## Search over thickness of a hydrogen-capped film with (110) faces for a chosen electron affinity of GeSn (zinc blende)

At which thickness of a hydrogen-capped film with (110) faces does the electron affinity of GeSn (zinc blende) come to 3.520 eV, within 0.030 eV? The search answers this with PBE calculations in VASP 6.6.1. Calculations are available only at 4.4, 6.6, 8.8 and 11 Å.

The first run is at 8.8 Å. It gives 3.985 eV. The value so far is above the target. The direction of change is not yet known. A second run at 4.4 Å gives 3.533 eV. This value is close enough to the target. The search is complete.